At which biaxial strain in the (11-20) plane does the mean nearest-neighbour distance of BN (wurtzite) come to 1.5629 Å, within 0.0010 Å? This was determined from PBEsol calculations in Quantum ESPRESSO. It should be kept in mind that calculations are possible at -1.6, -0.8, 0, +0.8 and +1.6 % and at no other settings.

The initial run was done at 0 % and yields 1.5598 Å. The value so far is too low. Since stretching a crystal usually moves its atoms apart, the next run uses +1.6 %, which gives 1.5660 Å.

From a straight line through the two most recent results, the target should be met near +0.80 %. The run was made at +0.8 %, the nearest possible setting, giving 1.5630 Å. The target of 1.5629 Å is thus met within tolerance, and the search stops here.